We look for a crystal with a bulk modulus of 275.45 GPa within 8.00 GPa among 14 crystals that contain tantalum. Each candidate gets its own PET-OMat-S calculation in UPET 0.3.1.

The table below lists the volume per atom for each candidate, taken from earlier calculations.

| candidate | structure | volume per atom (Å³) |
|---|---|---|
| TaW2Si6 | Fmmm | 14.0 |
| Hf2Ta3C5 | R-3m | 11.7 |
| Ta3W4Mo | Pm | 17.2 |
| Ta2W2CN3 | Imm2 | 10.7 |
| Ta3W2C5 | R-3m | 10.9 |
| Na2TaNbP4 | C2/m | 19.5 |
| TaNbMoSi6 | P222_1 | 14.3 |
| TiTaCu | P4/nmm | 15.7 |
| TaGeC2 | R3m | 13.4 |
| TaCoCu | Imma | 13.2 |
| Ti2TaNbSi2Ge2 | Pmm2 | 16.0 |
| TaNb3O8 | Cmmm | 12.2 |
| Ti2TaRu4W | P4/mmm | 15.1 |
| TaW12Mo | P-1 | 16.3 |

Among crystals that contain tantalum, a larger volume per atom mostly goes with a lower bulk modulus, according to earlier results. This guides our choice of candidates.

The search begins with Ti2TaNbSi2Ge2 and obtains 143.13 GPa.

The result falls short of the target. Next comes TaNb3O8, whose volume per atom is smaller at 12.2 Å³, and it yields 235.70 GPa.

We need a smaller volume per atom and take Ta2W2CN3, with 10.7 Å³. It returns 346.24 GPa.

Fitting a straight line to the last two results places the target at a volume per atom of about 11.7 Å³. Hf2Ta3C5, at 11.7 Å³, is the closest of those left, and its result is 275.89 GPa.

With this the target 275.45 GPa is reached, and this crystal is our answer. The search uses four runs.